Finding the pressure that gives Sc2Ge2O7 (C2/m) a target median optical transition energy

The study seeks the pressure at which Sc2Ge2O7 (C2/m) has a median optical transition energy of 8.254 eV, within 0.030 eV. We run BEEF-vdW in VASP 6.6.1 to find it. Runs are available at 0, 3, 6, 9 and 12 GPa and at no other setting.

At 0 GPa, the first calculation yields 8.068 eV. With the first run at an end setting already too low, the search continues in the one direction left open. It tries 3 GPa and obtains 8.266 eV. This falls inside the tolerance, and no further run is needed. An interpolation between the runs places exactly 8.254 eV at about 2.82 GPa.